At which isotropic strain does the volume per atom of Cu3SbSe4 (I-42m) come to 23.17 Å³, within a tolerance of 0.10 Å³? To answer this, a series of PBEsol calculations was run in the unnamed code. Calculations are available only at 0, +0.75, +1.5, +2.25 and +3 %, so the answer can be given only in terms of these settings.

Starting at +3 %, the first run returns 24.19 Å³. The value obtained so far is too high, and since a stretched lattice has more volume per atom, the next run was placed at +2.25 %, which gave 23.66 Å³. From a straight line through the last two results, the target should be reached at about +1.56 %, and the run at the nearest available setting, +1.5 %, yields 23.14 Å³. Since this agrees with the target of 23.17 Å³ within the tolerance, no further runs are needed.